For Pt (fcc), we search for the uniaxial strain along z that brings the pressure to -6.3 GPa within 0.3 GPa. Each run is an r2SCAN calculation in the unnamed code. We can run the calculation at +0.5, +1, +1.5, +2, +2.5 and +3 %, and at no other setting.

We start at +3 % and obtain -7.3 GPa. The result so far is too low, and stretching a crystal lowers the pressure in it. On that basis the search continues with +2.5 %, which returns -6.2 GPa. With this result inside the tolerance, the search is complete. It took two runs in total. For reference, interpolating between runs gives about +2.545 % as the setting for exactly -6.3 GPa.